Among 11 crystals that contain nitrogen, I looked for one with an effective hole mass of 0.42 mₑ to within 0.04 mₑ. The calculations were done with LDA in SIESTA, one candidate at a time.

Earlier calculations give the minimum direct gap for every candidate, as follows:

```
candidate          minimum direct gap (eV)
Sc3Al2N5 (Immm)                       0.97
YSc2InN4 (P1)                         0.63
Sc2AlInN4 (P-4m2)                     1.99
Sc4InN5 (Immm)                        0.66
B2PN (P-4m2)                          0.43
ScAl5N6 (P3m1)                        2.98
GaAlN2 (Cm)                           3.24
AlIn2N3 (I-4m2)                       0.73
SrCN2 (R-3m)                          4.20
YScAl2N4 (C2/m)                       1.55
Al2Ga3InN6 (P3m1)                     1.10
```

For crystals that contain nitrogen, earlier results suggest that the minimum direct gap and the effective hole mass mostly rise together: a larger minimum direct gap tends to mean a larger effective hole mass. I chose the candidates with this in mind.

First came GaAlN2. Its effective hole mass came out at 0.61 mₑ. That is too high, so the next candidate has a smaller minimum direct gap: Sc2AlInN4, with 1.99 eV. It gave 5.33 mₑ. With Sc2AlInN4, the result went the wrong way, which shows that the minimum direct gap doesn't decide everything. I continued the search. Since the result is above the target, I moved to a smaller minimum direct gap and took YSc2InN4 (0.63 eV), which gave 0.37 mₑ. A straight line through the last two results puts the target at a minimum direct gap of about 0.64 eV. Of the candidates left, Sc4InN5 comes nearest, at 0.66 eV, and it gave 0.42 mₑ. That matches the target of 0.42 mₑ within the tolerance, so this is the crystal I was looking for. It took four runs to find it.